### What biaxial strain in the (001) plane gives TaAlCoRu (P4mm) the density of states near the Fermi level we want?

We want the biaxial strain in the (001) plane at which TaAlCoRu (P4mm) has a density of states near the Fermi level of 0.607 states/eV per atom, to within 0.004 states/eV per atom, and we find it with PBEsol calculations in VASP. The choice is limited to the settings that can actually be calculated, namely -0.75, 0, +0.75 and +1.5 %.

To begin with, a run at +0.75 % gives 0.543 states/eV per atom. It is too low so far, but one run alone cannot tell us which way to move. A second run at -0.75 % gives 0.608 states/eV per atom. With this result inside the tolerance, the search is complete after two runs. To hit 0.607 states/eV per atom exactly, interpolation between the runs points to roughly -0.727 %.